This search looks for the share of Ti replaced by Hf that brings the heat capacity at 300 K of TiB2 (P6/mmm) to 15.3 J/(K·mol of atoms). A deviation of up to 0.1 J/(K·mol of atoms) is accepted. All runs use PBEsol in Quantum ESPRESSO 7.5. Calculations could be carried out at 0, 33.3, 66.7 and 100 % and at no other settings.

A first calculation at 0 % returns 14.6 J/(K·mol of atoms). Since the first setting lies at one end of the range, a result that is too low leaves only one side open. The search moves to 66.7 %. This run gives 15.7 J/(K·mol of atoms). Fitting a straight line to the last two runs points to about 42 %. We take 33.3 % as the nearest option. The result is 15.1 J/(K·mol of atoms). The search ends without a match. The target of 15.3 J/(K·mol of atoms) lies between the results for 33.3 % and 66.7 %. Neither result is within the tolerance. The best available setting is 33.3 %, which gives 15.1 J/(K·mol of atoms). Linear interpolation places the target near 44 %.

Each run mentioned so far appears in the table below. Rows follow the order in which the runs were made.

```json
[
  {"share replaced (%)": 0, "isobaric heat capacity at 300 K (J/(K·mol of atoms))": 14.6},
  {"share replaced (%)": 66.7, "isobaric heat capacity at 300 K (J/(K·mol of atoms))": 15.7},
  {"share replaced (%)": 33.3, "isobaric heat capacity at 300 K (J/(K·mol of atoms))": 15.1}
]
```